## Control of volume per atom in In6SbAs3P2 (Cm) by share of In replaced by Al

For In6SbAs3P2 (Cm), we seek the share of In replaced by Al that yields a volume per atom of 25.66 Å³ to within 0.50 Å³, by means of PBEsol calculations in VASP. The settings considered here are limited to 0, 16.7, 66.7, 83.3 and 100 %.

An initial run at 66.7 % yields 24.64 Å³. With the result too low and only one point available, the trend cannot be inferred, so we also calculate at 83.3 %, obtaining 23.80 Å³. As the last step went the wrong way, a run on the other side, at 16.7 %, is made. This yields 27.22 Å³. The search terminates without success. The settings 16.7 % and 66.7 %, which are neighbours in the available range, bracket 25.66 Å³ without either meeting the tolerance. Of these, 66.7 % comes closest, with 24.64 Å³, and linear interpolation suggests approximately 47 %.